**Which of the crystals that contain chromium has the Fermi velocity I need**

The question is which of 12 crystals that contain chromium has a Fermi velocity of 2.994 ×10⁵ m/s, within 0.050 ×10⁵ m/s. I calculated candidates one at a time using LDA in Quantum ESPRESSO 7.5. The crystal structures were relaxed with PBEsol before these calculations.

I had the mean atomic mass for every candidate beforehand. Here it is:

```
candidate  structure  mean atomic mass (u)
CrB2          P6/mmm                    25
TaCrH           Amm2                    78
TiCrC2          R-3m                    31
Cr2C       CdI2 type                    39
CrC        rock salt                    32
CrN        rock salt                    33
Mn2CrSi      Heusler                    47
CrSb       NiAs type                    87
NbCrN2        P4/mmm                    43
CrBe2Co      Heusler                    32
Cr2SbTe        P-6m2                    88
CrAs       NiAs type                    63
```

The choice follows a trend seen earlier among crystals that contain chromium, where a higher mean atomic mass mostly goes with a higher Fermi velocity.

1. I started with CrB2, which gives 2.776 ×10⁵ m/s.
2. Since the result is below the target, I picked TiCrC2, with a higher mean atomic mass of 31 u. Its result is 2.873 ×10⁵ m/s.
3. Drawing a straight line through the last two results points to a mean atomic mass near 38 u. I ran Cr2C, with 39 u, and got 3.802 ×10⁵ m/s.
4. Above the target, so I went to a lower mean atomic mass. CrC (32 u) gives 2.880 ×10⁵ m/s.
5. A straight line through the last two results puts the target at a mean atomic mass of about 33 u. The nearest candidate left is CrN (33 u), and it gives 2.963 ×10⁵ m/s.

That is close enough to 2.994 ×10⁵ m/s, so the search ends with this crystal.